# MoS2 (P6_3/mmc): the uniaxial strain along z that gives the wanted volume per atom

Calculations with PBE+D3(BJ) in the unnamed plane-wave code are used to find the uniaxial strain along z at which MoS2 (P6_3/mmc) has a volume per atom of 17.52 Å³, to within 0.03 Å³. Calculations are available for 0, +0.6, +1.2, +1.8, +2.4 and +3 % only.

The first calculation, at 0 %, results in 17.31 Å³. It is known that stretching a crystal usually gives it more volume. As the current value is too low, +1.2 % is run next and gives 17.51 Å³. This is within the tolerance, and the search is ended.